Question: at which pressure does the band gap of SnBr4 (P2_1/c) come to 1.96 eV, within 0.02 eV? I answer it with LDA calculations in PySCF 2.15.1. I relaxed all crystal structures with r2SCAN+D3(BJ) before these calculations. Only 0, 2, 4 and 6 GPa can be computed, so I stay with those.

I start at 6 GPa. It gives 1.89 eV. Since the first run sat at an extreme setting and gave too low a value, only one direction is left to search. The next run used 2 GPa. It gave 2.08 eV.

Drawing a straight line through the last two results, I expect the target at about 4.5 GPa. At 4 GPa, the nearest setting, the result is 1.97 eV. That meets the target of 1.96 eV, and I end the search.